A screen of crystals that contain tantalum for a target band gap

Among 8 crystals that contain tantalum, we look for one with a band gap of 1.484 eV, within 0.060 eV, calculating the band gap with PBEsol in GPAW 26.7.0 for one candidate at a time. We used structures that had previously been relaxed with PBE. The mean atomic mass is already known for every candidate and is listed below.

| candidate | structure | mean atomic mass (u) |
|---|---|---|
| TaIrSi2 | Pmn2_1 | 107.3 |
| ScTaPd2Pb2 | R3m | 142.2 |
| K2TaNbO6 | P4/mmm | 44.8 |
| Ti2TaNbSi4 | Pmmm | 60.2 |
| K2TaNbO6 | P4mm | 44.8 |
| Li2TaNbO6 | R-3 | 38.4 |
| TiTaAlCo | Pmmm | 78.7 |
| TaVSi2 | Cmmm | 72.0 |

We are guided by earlier results for crystals that contain tantalum, in which a higher mean atomic mass mostly came with a smaller band gap.

First in line is TaIrSi2. Its band gap is 0.000 eV.

Since the value is too low, the next candidate should have a lower mean atomic mass. We chose Ti2TaNbSi4, with 60.2 u, and found 0.000 eV.

This is too low, so we turn to a crystal with a lower mean atomic mass: Li2TaNbO6, whose mean atomic mass is 38.4 u. It gives 2.730 eV.

To bring the result down, we pick a crystal with a higher mean atomic mass, namely K2TaNbO6 (P4/mmm) (44.8 u), and obtain 1.498 eV.

This is within the tolerance of the target value, so this crystal is the one we were looking for, found after four runs.